A Young's modulus of 85 GPa, within 8 GPa, is sought among 14 crystals of the NiAs type. The Young's modulus of each candidate is obtained separately from a PET-OMat-S calculation in UPET. Earlier calculations give the volume per atom of each candidate, as listed in the table below.

```
candidate  volume per atom (Å³)
CoAg                      14.53
ScTe                      25.98
NbN                       10.93
NbCu                      16.69
ZnCo                      12.25
CoBi                      18.98
HfSe                      19.33
CdSe                      24.06
AlAg                      16.87
GaSb                      24.46
InP                       21.65
ScS                       18.19
IrPb                      21.69
MgTe                      26.67
```

Among crystals of the NiAs type, a larger volume per atom has generally gone together with a lower Young's modulus in earlier results, which helps to decide which candidate to try.

The crystal ZnCo comes first, and its Young's modulus turns out to be 130 GPa. The value is too high, which points to a larger volume per atom. The next choice, CoAg at 14.53 Å³, yields 117 GPa. By a linear estimate from the last two results, the target corresponds to a volume per atom near 20.14 Å³. The closest remaining candidate is HfSe (19.33 Å³), which yields 225 GPa. For HfSe the result departed from the target against expectation, showing that the volume per atom is only part of the picture. The search carries on from here. Since the result lies above the target, the next candidate should have a larger volume per atom. The crystal ScTe, with 25.98 Å³, gives 81 GPa. This result lies within the tolerance, and the crystal is the one sought.